This search targets a band gap of 6.57 eV (within 0.20 eV) among 10 crystals of space group P2_1/c. I calculate candidates one by one with HSE06@PBE in GPAW. The structures used here had been relaxed beforehand with PBE, a different method. For guidance, the table below gives the known mean atomic mass of each candidate.

\begin{tabular}{lr}
\hline
candidate & mean atomic mass (u) \\
\hline
GePSe3 & 68.10 \\
Y2Si2O7 & 31.45 \\
LaTaO4 & 63.98 \\
SnSiO4 & 35.13 \\
SiPSe3 & 59.19 \\
PbPSe3 & 95.02 \\
BaGa2As2 & 85.32 \\
Sr2ZrHfO6 & 54.09 \\
SnPSe3 & 77.32 \\
Na2ZnSe2 & 53.86 \\
\hline
\end{tabular}

Among crystals of space group P2_1/c, a higher mean atomic mass has mostly gone with a smaller band gap in earlier results, and I rely on this to choose among the candidates.

1. I start with SnPSe3, whose band gap comes out as 1.91 eV.
2. Since the value is too low, the next candidate should have a lower mean atomic mass. I take Y2Si2O7 (31.45 u), which yields 6.69 eV.

Y2Si2O7 meets the target with 6.69 eV, reached after two runs.